**Looking through crystals that contain aluminium for the target formation energy**

We go through 8 crystals that contain aluminium one at a time, computing the formation energy with PBE+D3(BJ) in ABINIT, until one lands within 0.070 eV/atom of -0.474 eV/atom. Earlier calculations supply the mean nearest-neighbour distance of the candidates. They appear in the following table.

```
candidate    structure  mean nearest-neighbour distance (Å)
K2AlF5          P4/mmm                                2.071
Al4Se3S           P3m1                                2.417
AlHO2           Cmc2_1                                1.446
AlHO2             Pnma                                1.371
AlGa3Te2SeS       P3m1                                2.508
AlHO2           Pmn2_1                                1.358
Al4Te2SeS           Cm                                2.460
AlAg2F5         P4/mmm                                2.035
```

Earlier results for crystals that contain aluminium show that those with a larger mean nearest-neighbour distance mostly have a higher formation energy. This guides the choice of candidates. AlAg2F5 goes first, with a formation energy of -2.157 eV/atom. The result lies below the target. Next is AlGa3Te2SeS, whose mean nearest-neighbour distance is larger (2.508 Å), and it yields -0.427 eV/atom. This crystal fits -0.474 eV/atom, so the search closes after two runs.